# A survey of crystals with the cubic Laves structure that contain cobalt in pursuit of a target maximum zone-centre phonon frequency without LO shift

The task is to find, among 9 crystals with the cubic Laves structure that contain cobalt, one whose maximum zone-centre phonon frequency without LO shift equals 393.66 cm⁻¹ to within 6.00 cm⁻¹. Candidates are calculated one after another with PET-OMat-S, using UPET.

The following table gives the mean nearest-neighbour distance for every candidate, taken from earlier calculations.

```
candidate,mean nearest-neighbour distance (Å)
LuCo2,2.6371
ZrCo2,2.5797
MnCo2,2.4891
TaCo2,2.5116
YCo2,2.6733
TiCo2,2.4852
Co2Mo,2.4674
HfCo2,2.5654
SrCo2,2.7897
```

For crystals with the cubic Laves structure that contain cobalt, earlier work suggests a general tendency: where the mean nearest-neighbour distance is larger, the maximum zone-centre phonon frequency without LO shift is mostly lower. The search makes use of this.

For YCo2, the first crystal examined, the result is 237.88 cm⁻¹.

With the value below the target, Co2Mo is chosen for its smaller mean nearest-neighbour distance of 2.4674 Å. Its result is 393.98 cm⁻¹.

This is the crystal the search was meant to find, and it took two runs to reach it.